Let us ask at what biaxial strain in the (010) plane the volume per atom of MgGeO3 (Cmcm) equals 9.56 Å³, allowing a tolerance of 0.03 Å³. The answer comes from calculations with rigid-ion Morse, made in LAMMPS. We are restricted to the settings -2, -1, 0, +1 and +2 %, since these are the only ones for which calculations can be run.

Starting at 0 %, we find 9.40 Å³. It helps here to recall that stretching a crystal usually gives it more volume. The value obtained so far is too low, so the next run uses +2 %, on the side this indicates, and yields 9.68 Å³. A linear estimate from the last two runs places the target near +1.1 %. We take the nearest available setting, +1 %, and obtain 9.54 Å³. That is within the tolerance, and the search stops here.